Tuning the mean nearest-neighbour distance of Ba2YCu5S6 (C2/m) by biaxial strain in the (100) plane

For Ba2YCu5S6 (C2/m), the mean nearest-neighbour distance should reach 2.4596 Å, give or take 0.0009 Å. The setting varied is the biaxial strain in the (100) plane, and each run uses MACE-MPA-0 in MACE. Runs are available only at the following settings: -1.5, -0.75, 0, +0.75 and +1.5 %.

At 0 %, the starting point, the result is 2.4506 Å. The value so far is too low. Since stretching a crystal usually moves its atoms apart, the next setting to try is +0.75 %, and it gives 2.4553 Å. The last two runs, joined by a straight line, give an estimate of about +1.44 %. The next run therefore goes to +1.5 %, the nearest available setting, giving 2.4601 Å. That falls within the tolerance, which completes the search in three runs.